Which pressure gives Mn (Fmmm) a density of states near the Fermi level of 1.676 states/eV per atom, within 0.005 states/eV per atom? Each run is a PBE calculation in SIESTA. Runs are limited to 0, 5, 10, 15 and 20 GPa.

The first run, at 0 GPa, gives 1.583 states/eV per atom.

With the first run at one end of the range and its value too low, there is only one direction left to search. 10 GPa comes next and yields 1.629 states/eV per atom.

The last two points put the target near 20.2 GPa on a straight line. Run at 20 GPa, the nearest available, gives 1.676 states/eV per atom.

This meets the target within the tolerance, and no further runs are needed.